# Biaxial strain in the (001) plane as a means of setting the in-plane stress of NbWSi2Ge2 (C2/m)

For NbWSi2Ge2 (C2/m), the question is which biaxial strain in the (001) plane brings the in-plane stress to 6.439 GPa, within 0.600 GPa. This is answered by calculations with PBEsol in VASP 6.6.1. Runs are limited to -1.6, -0.8, +0.8 and +1.6 %, and no intermediate settings are available.

A first calculation is made at -1.6 % and gives -6.613 GPa. So far the value is too low. It is known that more stretching needs more tensile stress. The search therefore moves to -0.8 %, which gives -3.210 GPa.

From the last two runs, a linear estimate puts the target at roughly +1.47 %. The run at +1.6 %, the nearest available setting, gives 6.122 GPa. The target value is thus reached within the tolerance, and the search ends at this point.